Target: a band gap of 1.8 eV, within 0.1 eV, from a pool of 13 crystals that contain sulfur. Each run covers one candidate, using PBE in SIESTA 5.4.2. Before these calculations, the crystal structures were relaxed with r2SCAN.

Below, every candidate appears with its known mean atomic mass.

```
candidate,mean atomic mass (u)
W2MoS9 (Cmmm),63
Ag3PS3 (R3c),64
ZnCdSeS (R3m),72
Zn2SeS (P3m1),60
LiNbS3 (R3c),39
Mg3Zn3SeS5 (P3m1),42
HfSnS4 (I-4m2),71
KYS2 (R-3m),48
Zr2SbAs3S12 (Pm),51
NaHSO4 (P2_1/c),17
NaCrS2 (R-3m),35
HfSnS4 (Pmma),71
Cd2HgSeS2 (Cm),95
```

For crystals that contain sulfur, earlier results mostly pair a higher mean atomic mass with a smaller band gap. Candidates are picked with this in mind.

For NaHSO4, the first candidate, the result is 5.9 eV.

Too high. Moving to a higher mean atomic mass, we try ZnCdSeS (72 u) and get 0.7 eV.

A linear estimate based on the last two results gives a mean atomic mass of about 60 u. Of the remaining crystals, Zn2SeS is closest at 60 u, and its result is 1.8 eV.

That matches the target of 1.8 eV, and the search among crystals stops here.